Formation energy across crystals of three elements: searching for a target value

We have 11 crystals of three elements and want the one whose formation energy is -1.6372 eV/atom, give or take 0.0700 eV/atom. Each candidate is calculated separately with optB88-vdW in SIESTA.

Here are the mean nearest-neighbour distances of the candidates, taken from calculations done before:

| candidate | mean nearest-neighbour distance (Å) |
|---|---|
| Al2GeSe (I-42d) | 2.499 |
| ZrHfS4 (P2/m) | 2.560 |
| CdAsSe3 (R-3) | 2.484 |
| Rb2Sn2O5 (P4/mmm) | 2.262 |
| ReSnTe4 (P2/m) | 2.779 |
| MnBiTe3 (C2/m) | 2.807 |
| TiZnO3 (R3c) | 1.904 |
| Ni2CuSn (Heusler) | 2.604 |
| TaPtSe4 (P-3m1) | 2.597 |
| TiC2O6 (C222) | 1.437 |
| NiPtSi2 (Pmn2_1) | 2.379 |

What helps in picking candidates is that, for crystals of three elements, earlier results mostly pair a larger mean nearest-neighbour distance with a higher formation energy.

First up is TiZnO3, with a formation energy of -2.7491 eV/atom. We are below the target, so I chose NiPtSi2, which has a larger mean nearest-neighbour distance (2.379 Å). The calculation gives -0.4807 eV/atom. Drawing a straight line through the last two points, the target sits near a mean nearest-neighbour distance of 2.137 Å. The closest remaining crystal is Rb2Sn2O5, at 2.262 Å, which gives -1.6302 eV/atom. So this crystal is the one, found after three runs.